Runs with PBEsol in VASP are used to find the biaxial strain in its plane at which ReMoSe4 (single layer) reaches a film height of 3.63 Å. A deviation of up to 0.01 Å is accepted. Runs are possible only at -1.5, -0.75, 0, +0.75 and +1.5 %.

A run at 0 % comes first. It gives 3.59 Å.
This is too low. One run does not show which way to go. A second run at +0.75 % gives 3.56 Å.
A straight line through the two latest points suggests −1.00 %. Running at −0.75 %, as close as the settings allow, gives 3.61 Å.
The last two runs, joined by a straight line, hit the target near −1.35 %. The closest available setting is −1.5 %, which gives 3.63 Å.
This is close enough to the target of 3.63 Å. The search is complete.